## Matching a target mean nearest-neighbour distance within a set of crystals of space group C2/m

The goal is a mean nearest-neighbour distance of 2.563 Å, within 0.040 Å, among 8 crystals of space group C2/m. The candidates are calculated one by one with PBE in CP2K 2026.2.

The mean atomic mass is already known for every candidate and is listed below.

| candidate | mean atomic mass (u) |
|---|---|
| VW3Si8 | 68.93 |
| K4AgAuBi2 | 109.90 |
| Sr2ZrNbO6 | 45.54 |
| Sr2PtSO6 | 49.84 |
| ZrTi3N4 | 36.36 |
| Ta3Te4 | 150.46 |
| MgH4Cl2O2 | 14.58 |
| Li3Al2Bi2 | 70.39 |

For crystals of space group C2/m, earlier results suggest that the mean atomic mass and the mean nearest-neighbour distance mostly rise together, so those with a higher mean atomic mass tend to have a larger mean nearest-neighbour distance. This guides the choice. A first calculation for Sr2PtSO6 gives a mean nearest-neighbour distance of 1.908 Å. Below target. A candidate with a higher mean atomic mass is taken: K4AgAuBi2, mean atomic mass = 109.90 u, giving 3.243 Å. A straight line through the last two results puts the target at a mean atomic mass of about 79.31 u. Of the remaining candidates, Li3Al2Bi2 comes nearest with 70.39 u, and it gives 2.847 Å. That is too high, so a crystal with a lower mean atomic mass is next: VW3Si8, whose mean atomic mass is 68.93 u. It gives 2.589 Å. That matches the target of 2.563 Å closely enough, and this crystal is the one the search was after.